Choosing among crystals that contain rubidium to match a set bulk modulus

The aim is to find a crystal among 13 crystals that contain rubidium whose bulk modulus is 181 GPa, accurate to 7 GPa. Candidates are run one at a time with r2SCAN in VASP 6.6.1.

The table below lists the volume per atom for each candidate, taken from earlier calculations.

\begin{tabular}{lr}
\hline
candidate & volume per atom (Å³) \\
\hline
Rb2PtI6 (Fm-3m) & 40.89 \\
RbCaF3 (cubic perovskite) & 17.74 \\
RbBiO3 (cubic perovskite) & 15.54 \\
RbMg4As2P (P4/mmm) & 25.36 \\
Rb3Sr (Cu3Au type) & 82.58 \\
RbClO3 (R3m) & 17.12 \\
RbBrO3 (R3m) & 17.89 \\
CsRbCd2Br6 (Fm-3m) & 33.78 \\
RbF (zinc blende) & 29.91 \\
RbMnF3 (cubic perovskite) & 15.16 \\
RbCdBr3 (cubic perovskite) & 33.44 \\
Rb2TaNbO6 (Fm-3m) & 13.19 \\
RbBi2 (cubic Laves) & 37.39 \\
\hline
\end{tabular}

Previous results for crystals that contain rubidium point to a trend: a larger volume per atom mostly comes with a lower bulk modulus. The search follows this trend. We start with Rb3Sr, which gives 4 GPa. This is below the target, so we move to a crystal with a smaller volume per atom, namely RbF (29.91 Å³), which gives 20 GPa. The result is too low. Choosing a smaller volume per atom, we take Rb2TaNbO6, whose volume per atom is 13.19 Å³, and get 198 GPa. The last two results, taken on a straight line, reach the target at a volume per atom of approximately 14.79 Å³. The candidate closest to this value is RbMnF3 (15.16 Å³), for which the result is 74 GPa. We have stopped the search here. The closest value we found was 198 GPa, for Rb2TaNbO6, whereas the results to date and the guiding rule put the volume per atom of the wanted crystal between 13.19 Å³ and 15.16 Å³. None of the candidates not yet tried lies within that window.